## Adjusting biaxial strain in the (001) plane to reach a target in-plane stress in PbS (rock salt)

This section reports on a search for the biaxial strain in the (001) plane at which PbS (rock salt) attains an in-plane stress of 1.2 GPa, with a tolerance of 0.2 GPa. All runs use optB86b-vdW in VASP. The runs are restricted to -1.5, -0.75, +0.75 and +1.5 %, and no other settings are available.

The initial run was made at -0.75 % and produced -1.2 GPa. The value obtained so far is too low. Since more stretching needs more tensile stress, the next run was made at +1.5 %, which gives 2.1 GPa. A straight line through the last two runs reaches the target at about +0.89 %. The nearest available setting is +0.75 %, which gave 1.1 GPa. The search is therefore complete, having required three runs in total.